# Finding the biaxial strain in its plane at which Cu2WSe2S2 (single layer) reaches a target mean nearest-neighbour distance

Target: a mean nearest-neighbour distance of 2.2999 Å for Cu2WSe2S2 (single layer), within 0.0005 Å. Setting to vary: biaxial strain in its plane. Each value is calculated with PBE in VASP. Only -1.6, -0.8, 0, +0.8 and +1.6 % can be used as settings.

We start at +1.6 %. The result is 2.3082 Å. The value so far is too high. Since stretching a crystal usually moves its atoms apart, the next setting is +0.8 %. It gives 2.3056 Å. A straight line through the last two runs reaches the target at about −0.95 %. The nearest available setting is −0.8 %. It gives 2.3009 Å. The last step went the right way, but not far enough. So we go further, to −1.6 %. This gives 2.2986 Å. We stop here with no setting found. The results for −1.6 % and −0.8 % lie on either side of 2.2999 Å, and no setting lies between them. Both miss the tolerance. The closest result is 2.3009 Å, from −0.8 %. The target would be reached at about −1.15 % on a straight line.

Below are all the runs from above. They appear in the order in which they were made.

\begin{tabular}{lr}
\hline
strain (\%) & mean nearest-neighbour distance (Å) \\
\hline
1.6 & 2.3082 \\
0.8 & 2.3056 \\
-0.8 & 2.3009 \\
-1.6 & 2.2986 \\
\hline
\end{tabular}